This entry records a search over pressure for Al4TeSeS2 (P3m1). The target is a maximum zone-centre phonon frequency without LO shift of 482 cm⁻¹, within 2 cm⁻¹, and each run is an r2SCAN+D3(BJ) calculation in VASP. The available runs cover 0, 1.5, 3 and 6 GPa and nothing in between.

The first run, at 0 GPa, gives 473 cm⁻¹.

My first run used a setting at one end of the available range, and the value came out too low. That left only the settings on one side. I ran 1.5 GPa next, and it gave 482 cm⁻¹.

That is close enough, so no further runs were needed.